## Searching crystals that contain carbon for a target mean nearest-neighbour distance

Which of these 11 crystals that contain carbon has a mean nearest-neighbour distance of 2.120 Å, within 0.010 Å? We find out by running PBE in CP2K on one candidate at a time.

We already know the mean atomic mass of every candidate, so we list it here:

| candidate | mean atomic mass (u) |
|---|---|
| V2AlC (P6_3/mmc) | 35 |
| MgCdC2S6 (R-3) | 35 |
| ZrSi2Ge2C (Cm) | 51 |
| Zr2Hf2CN2 (R3m) | 83 |
| NbWCN (Pmm2) | 76 |
| Cr6Cu2CN (Fm-3m) | 47 |
| Ti3CN2 (P-3m1) | 31 |
| ZrCS (C2/m) | 45 |
| ZrVC2 (P4/mmm) | 42 |
| Mo2AlC (P6_3/mmc) | 58 |
| Zr4ZnGeC2 (P-6m2) | 66 |

Here the mean atomic mass helps us. For crystals that contain carbon, earlier results show that a higher mean atomic mass mostly means a larger mean nearest-neighbour distance, so we pick candidates accordingly.

We try MgCdC2S6 first and find 1.912 Å. That lands too low. We choose Mo2AlC, which has a higher mean atomic mass of 58 u, and get 2.285 Å. If we draw a straight line through the last two points, the target sits near a mean atomic mass of 48 u. The closest remaining candidate is Cr6Cu2CN, at 47 u, and it gives 2.056 Å. A straight line through the last two results aims at a mean atomic mass near 50 u. So we run ZrSi2Ge2C, whose mean atomic mass of 51 u is the closest left, and get 2.122 Å. That matches what we want, so this crystal is our answer.